# Screening crystals of four elements by band gap

This search asks which of 12 crystals of four elements has a band gap of 0.8 eV to within 0.1 eV. Candidates are calculated one by one with revPBE, using GPAW. Before these calculations, all structures had been relaxed with PBEsol. For guidance, the table below gives the known mean atomic mass of each candidate.

| candidate | mean atomic mass (u) |
|---|---|
| Cs2MnH5F (I4mm) | 38.31 |
| AlGaSbAs (Pmm2) | 73.35 |
| LuScGa2O6 (P-3m1) | 45.54 |
| ZrAl2PbO6 (P4/mmm) | 44.84 |
| ZrVSiGe (Pm) | 60.72 |
| MgZnHgS3 (P3m1) | 64.41 |
| BaSrTi2O6 (Cm) | 41.67 |
| AlGaCu2O4 (P312) | 35.97 |
| BaSrZr2O6 (I-42m) | 50.34 |
| ZnCd6Te6S (Cm) | 109.82 |
| Ba2TaGaN4 (P4mm) | 72.67 |
| Sr3ZrSn2O9 (Cmmm) | 49.03 |

Earlier work on crystals of four elements shows that their band gaps mostly fall as their mean atomic masses grow, so the mean atomic mass of a candidate is a fair guide to its band gap.

Our first choice is MgZnHgS3, with a result of 1.0 eV.

Since the value is too high, we move to Ba2TaGaN4, which has a higher mean atomic mass (72.67 u). The result is 0.8 eV.

This is the crystal we were after, which ends the search after two runs.